## Searching among crystals that contain zinc for a prescribed Young's modulus

To identify, among 14 crystals that contain zinc, a crystal with a Young's modulus of 110.6 GPa to within 4.0 GPa, MACE-MPA-0 calculations in MACE 0.3.16 are carried out for one candidate after another.

Previous calculations provide the formation energy for all of the candidates. These values are given below.

```
candidate           formation energy (eV/atom)
ZnCd2O3 (Immm)                           -1.21
LiMg2Zn (Heusler)                        -0.12
ZnHg3Se2S2 (Cm)                          -0.30
ZnCdGeSnO6 (R3)                          -1.61
MgZnCu2O4 (Pmmm)                         -1.35
Y6ZnInC2 (P4/mmm)                        -0.43
Mg4ZnS5 (C2/m)                           -1.24
MgZn4S5 (Imm2)                           -0.93
Zn3Se2S (I-4m2)                          -0.75
Ba3ZnP2Se (P4/mmm)                       -1.20
MgZnCd2Se4 (Pm)                          -0.80
CaMn4ZnSe8 (F-43m)                       -0.62
Zn3AsP (Pmm2)                            -0.11
MgZnPI (Pmm2)                            -0.60
```

Earlier results for crystals that contain zinc show that those with a higher formation energy mostly have a lower Young's modulus, and this guides the choice of candidate.

The first candidate is MgZnPI, whose Young's modulus comes out at 32.5 GPa.

The value lies below the target, and ZnCdGeSnO6, whose formation energy of -1.61 eV/atom is lower, is tried next. The result is 111.8 GPa.

The result agrees with the target of 110.6 GPa to within the tolerance, so this crystal is the one required.